# Which of the crystals of space group R3m has the required mean nearest-neighbour distance?

The task is to find, among 10 crystals of space group R3m, a crystal whose mean nearest-neighbour distance is 2.49 Å within 0.03 Å. Each candidate is calculated in turn with PBE, using VASP 6.6.1. The mean atomic mass of each candidate is already known and is given in the table below.

| candidate | mean atomic mass (u) |
|---|---|
| In5Sb2As3 | 104.24 |
| Si2Ge5Sn | 67.25 |
| MgRuN2 | 38.35 |
| Tl3AsSe3 | 132.14 |
| Al6GaSb7 | 77.42 |
| RbIO3 | 52.07 |
| Al3InSb3N | 71.88 |
| ZnS | 48.72 |
| AlCuS2 | 38.66 |
| Cd3HgTe4 | 131.03 |

For crystals of space group R3m, earlier results indicate that the mean nearest-neighbour distance is mostly larger where the mean atomic mass is higher. We let this steer the search.

The first candidate is MgRuN2, whose mean nearest-neighbour distance comes out at 1.94 Å. That is too low, so we turn to a crystal with a higher mean atomic mass: In5Sb2As3, whose mean atomic mass is 104.24 u. It gives 2.72 Å. A straight line through the last two results puts the target at a mean atomic mass of about 84.81 u. Of the candidates left, Al6GaSb7 (77.42 u) comes nearest, and it gives 2.70 Å. The result is above the target. The next candidate should have a lower mean atomic mass, and RbIO3, at 52.07 u, gives 2.09 Å. The straight line through the last pair of results reaches the target at a mean atomic mass of about 68.69 u. We therefore take Si2Ge5Sn, whose mean atomic mass is 67.25 u, and find 2.48 Å. So this is the crystal we were seeking, and no further candidates need be examined.